### Selection of a crystal with a target density from crystals of space group Fddd

The question is which of 14 crystals of space group Fddd has a density of 8.0 g/cm³, within 0.2 g/cm³. Candidates were calculated one after another with PBE using CP2K. The mean atomic mass of each candidate is already known and is listed below.

```
candidate  mean atomic mass (u)
K2NbAgS4                     51
TiSi2                        35
TiAl2                        34
TiGe2                        64
Al2Ru                        52
NbSi2                        50
NbAl2                        49
K2VAgS4                      46
HfSi2                        78
NbGe2                        79
VSi2                         36
ZrSb2                       112
TaSi2                        79
ZrSi2                        49
```

The selection was guided by earlier results for crystals of space group Fddd, in which a higher mean atomic mass is mostly accompanied by a higher density.

The calculation for TiGe2, taken first, gave 6.5 g/cm³.

Too low a result led to the choice of a crystal with a higher mean atomic mass, namely NbGe2 (79 u), which yielded 7.9 g/cm³.

The search was accordingly concluded, this crystal being the one that was looked for.